The target is an elastic constant C44 of 31.7 GPa with a tolerance of 3.0 GPa, among 9 crystals that contain oxygen. Calculations use PBEsol in VASP, one candidate at a time.

The table lists the formation energy of each candidate, taken from earlier calculations.

\begin{tabular}{lrr}
\hline
candidate & structure & formation energy (eV/atom) \\
\hline
ScTaSi2O8 & I-4m2 & -3.0627 \\
K2SrSb2O7 & I4/mmm & -1.9235 \\
Cd2SiGeO6 & R3 & -1.8260 \\
Mg3ZnO4 & P4/mmm & -2.4670 \\
RbTlO2 & R-3m & -1.0788 \\
Zn4SiGeO8 & I-4 & -1.8558 \\
Sr2WO4 & I4/mmm & -2.5779 \\
MgZn5O6 & R3 & -1.6958 \\
BaTi2SnO6 & P4/mmm & -2.7637 \\
\hline
\end{tabular}

Earlier calculations on crystals that contain oxygen show formation energies and elastic constants C44 mostly moving in opposite directions: a higher formation energy tends to come with a lower elastic constant C44. The search relies on this.

We begin with MgZn5O6. Its elastic constant C44 comes out as 37.3 GPa. To bring the value down, the next choice has a higher formation energy: RbTlO2, with -1.0788 eV/atom, giving 29.7 GPa. That matches the target of 31.7 GPa, and the search among the crystals stops here.